Finding a crystal with a target lattice parameter a among crystals of space group I-42d that contain arsenic

The task is to find which of 11 crystals of space group I-42d that contain arsenic has a lattice parameter a of 5.667 Å, within 0.020 Å. The lattice parameter a is calculated for one candidate at a time with PET-OMAD-S in UPET 0.3.1.

The table below lists the mean atomic mass of each candidate, which is already known.

```
candidate  mean atomic mass (u)
CdSiAs2                   72.58
CdSnAs2                   95.24
ZnGeAs2                   71.96
CdGeAs2                   83.72
SiSnAs2                   74.16
MgSiAs2                   50.56
In2AsP                    83.88
BeSnAs2                   69.39
GaAlAs2                   61.64
BSi2As                    35.48
Ga2AsP                    61.34
```

Among crystals of space group I-42d that contain arsenic, a higher mean atomic mass has mostly gone with a larger lattice parameter a in earlier results, and the search uses this to choose the next candidate.

1. First up is CdSiAs2, with a result of 5.879 Å.
2. Since the value is too high, we pick GaAlAs2, whose mean atomic mass is lower at 61.64 u. The calculation gives 5.673 Å.

We have found a match in GaAlAs2, at 5.673 Å, after two runs.